We looked for the biaxial strain in the (001) plane that brings the volume per atom of GeSnBi4Te8 (C2/m) to 32.30 Å³, with a tolerance of 0.03 Å³, using PBE in GPAW 26.7.0. Our choice was restricted to the settings we could actually run, which were -2.25, -1.5, -0.75 and 0 %.

The first run, at 0 %, gives 32.75 Å³. Since stretching a crystal usually gives it more volume and our value was too high, it made sense to try -1.5 % next. That run gave 32.29 Å³. The result at -1.5 %, 32.29 Å³, is within the tolerance, so -1.5 % is our answer. The search took two runs.